One by one, 10 crystals of space group Imm2 that contain phosphorus are calculated with PBE in FLEUR MaX-R8.1, with the goal of finding a band gap of 0.92 eV within 0.06 eV. The geometries were taken from an earlier relaxation with PBEsol.

We start from the mean atomic mass of the candidates, which is known and listed here.

```json
[
  {"candidate": "TaNbP2", "mean atomic mass (u)": 83.95},
  {"candidate": "Ga3As2P", "mean atomic mass (u)": 65.00},
  {"candidate": "In3As2P", "mean atomic mass (u)": 87.55},
  {"candidate": "Nb2P2SeS", "mean atomic mass (u)": 59.80},
  {"candidate": "AlGaInP3", "mean atomic mass (u)": 50.74},
  {"candidate": "Al2GaP3", "mean atomic mass (u)": 36.10},
  {"candidate": "Al3As2P", "mean atomic mass (u)": 43.63},
  {"candidate": "GaIn2P3", "mean atomic mass (u)": 65.38},
  {"candidate": "Ga3Sb2P", "mean atomic mass (u)": 80.61},
  {"candidate": "Ga5As3P2", "mean atomic mass (u)": 63.53}
]
```

Earlier results for crystals of space group Imm2 that contain phosphorus show that those with a higher mean atomic mass mostly have a smaller band gap. This trend guides the choice among the candidates. Starting with Al2GaP3, we obtain a band gap of 1.60 eV. This is too high, so a crystal with a higher mean atomic mass is chosen next: AlGaInP3, with a mean atomic mass of 50.74 u. It gives 1.52 eV. Being above the target, this result leads us to GaIn2P3, which has a higher mean atomic mass of 65.38 u. The calculation returns 0.90 eV. This crystal is therefore the one being looked for, and the search stops.